Our question concerns PtSnSe2S2 (single layer): what strain along the line at right angles to a shortest lattice vector under uniaxial stress brings its minimum direct gap to 2.687 eV, give or take 0.005 eV? To find out, we run PBE0@PBE calculations in GPAW 26.7.0. Before these calculations, all structures were relaxed with a different method, r2SCAN. The calculations in this exercise can only be run at the following settings: 0, +0.5, +1 and +2 %.

At 0 %, where we start, the calculation gives 2.712 eV.

Since the first run already sat at an end of the range and came out too high, the search can only move the other way. +1 % gives 2.661 eV.

A straight line through the last two runs reaches the target at about +0.49 %. The nearest available setting is +0.5 %, and it gives 2.686 eV.

This lies within the tolerance of the target, so the search ends here.